## Finding a crystal with the wanted band gap among crystals that contain oxygen

The aim is to find, among 9 crystals that contain oxygen, one whose band gap is 1.9 eV to within 0.2 eV. Each candidate is calculated in turn with PBEsol, using ABINIT 10.8.3. We already have the mean nearest-neighbour distance for all candidates from earlier calculations. Here they are:

| candidate | structure | mean nearest-neighbour distance (Å) |
|---|---|---|
| SnSiO4 | P2_12_12 | 1.8271 |
| CeO2 | fluorite | 2.3511 |
| BaO2 | I4/mmm | 1.8662 |
| HfTiS2O2 | Cmmm | 2.1595 |
| LiGaO2 | R-3m | 2.0349 |
| SiO2 | P4_12_12 | 1.6159 |
| WO2 | rutile | 1.9642 |
| Li4Ti2SiGeO10 | P-4m2 | 1.7728 |
| HfTi2O6 | C2 | 1.8174 |

Earlier results for crystals that contain oxygen show that those with a larger mean nearest-neighbour distance mostly have a smaller band gap, which helps choose where to look next.

We start with Li4Ti2SiGeO10, which gives a band gap of 3.5 eV. The value lies above the target, and WO2, whose mean nearest-neighbour distance of 1.9642 Å is larger, is tried next. The result is 0.0 eV. The linear estimate from the last two results is a mean nearest-neighbour distance of about 1.8603 Å. We take BaO2, at 1.8662 Å the nearest one left, and get 2.0 eV. So this is the one, and no further candidates need checking.